Which of 8 crystals with the cubic perovskite structure that contain hydrogen has a Young's modulus of 80 GPa, within 2 GPa? I calculated the Young's modulus with PBEsol in VASP 6.6.1, one candidate at a time. The table below lists the formation energy of each candidate, taken from earlier calculations.

| candidate | formation energy (eV/atom) |
|---|---|
| CsMnH3 | 0.122 |
| CaLiH3 | -0.536 |
| SrCuH3 | -0.380 |
| CaFeH3 | -0.402 |
| BaLiH3 | -0.587 |
| NaMnH3 | 0.051 |
| CaCuH3 | -0.378 |
| RbMnH3 | 0.074 |

I relied on a trend seen in earlier results for crystals with the cubic perovskite structure that contain hydrogen: where the formation energy is higher, the Young's modulus mostly falls.

For the first candidate, CaCuH3, the Young's modulus is 128 GPa. That is too high, so I turned next to a crystal with a higher formation energy: RbMnH3, whose formation energy is 0.074 eV/atom. It gives 80 GPa. This crystal is the one I was looking for.